This search determines the biaxial strain in the (001) plane that gives Si3C5 (P-43m) a maximum zone-centre phonon frequency without LO shift of 853.56 cm⁻¹ within 2.00 cm⁻¹. Each run is a GFN1-xTB calculation in tblite. Only the following settings can be computed: -2.25, -1.5, -0.75 and 0 %.

Starting at 0 %, the result is 826.60 cm⁻¹. Starting from an extreme setting gave a value that is too low. That leaves settings on one side only, and the next run, with -1.5 %, gives 849.04 cm⁻¹. Moving further in the same direction to -2.25 % gives 860.55 cm⁻¹. None of the available settings reaches 853.56 cm⁻¹ within the tolerance. The target lies between the results of the adjacent settings -2.25 % and -1.5 %, and -1.5 % is the closer of the two at 849.04 cm⁻¹. Linear interpolation gives an estimate of about -1.79 %.